The goal is an estimated Vickers hardness of 4.7 GPa, within 0.4 GPa, among 14 crystals that contain tin. The candidates are calculated one by one with r2SCAN in GPAW 26.7.0.

We start from the bulk modulus of each candidate, which earlier calculations provide, as shown in the following table.

\begin{tabular}{lrr}
\hline
candidate & structure & bulk modulus (GPa) \\
\hline
GeSn & wurtzite & 55.22 \\
SiSn & P-6m2 & 63.31 \\
Si5Ge2Sn & Amm2 & 81.81 \\
SiSn & wurtzite & 63.28 \\
SiSn & P3m1 & 63.11 \\
SnC7 & P-43m & 278.60 \\
SnC & P6\_3mc & 138.41 \\
GeSn & P3m1 & 52.92 \\
Si2GeSn & P-4m2 & 72.27 \\
SiSn & zinc blende & 63.58 \\
Si7Sn & P-43m & 86.34 \\
Si3Sn & P3m1 & 76.38 \\
GeSn & zinc blende & 55.39 \\
Si5Sn & P3m1 & 82.34 \\
\hline
\end{tabular}

To pick candidates, we rely on what earlier results for crystals that contain tin show: those with a higher bulk modulus mostly also have a higher estimated Vickers hardness. The first candidate is Si2GeSn, and its estimated Vickers hardness comes out as 7.6 GPa. The target lies below this value. The next crystal should have a lower bulk modulus, and GeSn (P3m1), at 52.92 GPa, is chosen. Its result is 4.7 GPa. With this result the search is complete, as this crystal is the one we set out to find.